Finding the strain along [001] under uniaxial stress that gives Si (diamond) the wanted uniaxial stress

We searched for the strain along [001] under uniaxial stress that brings the uniaxial stress of Si (diamond) to -2.2 GPa within 0.2 GPa, calculating each setting with WC in GPAW. Calculations are available only at -2, -1, +1 and +2 %, so the answer is limited to these settings.

The first run, at -1 %, gives -1.2 GPa. So far the result is too high. Because more stretching needs more tensile stress, the search continued with -2 % and obtained -2.3 GPa. This lies within the tolerance around the target of -2.2 GPa, so the search ends after two runs. Between the runs, an interpolation places the exact value of -2.2 GPa at roughly -1.91 %.